To determine the thickness of a film with (10-10) faces at which InSb (wurtzite) attains a minimum direct gap of 1.373 eV, within 0.050 eV, a series of PBEsol calculations was carried out in GPAW 26.7.0. Only the settings 4, 8, 12 and 15.9 Å can be examined, as the runs are restricted to these values.

Starting at 8 Å, the calculation gives 0.738 eV. Since the value falls short of the target and one run gives no indication of direction, the next calculation is placed at 12 Å, yielding 0.566 eV. A step in the opposite direction, to 4 Å, yields 1.395 eV. This lies within the tolerance, and the search ended there.

All runs mentioned in the preceding account are summarized below in their original order.

```
thickness (Å)  minimum direct gap (eV)
8                                0.738
12                               0.566
4                                1.395
```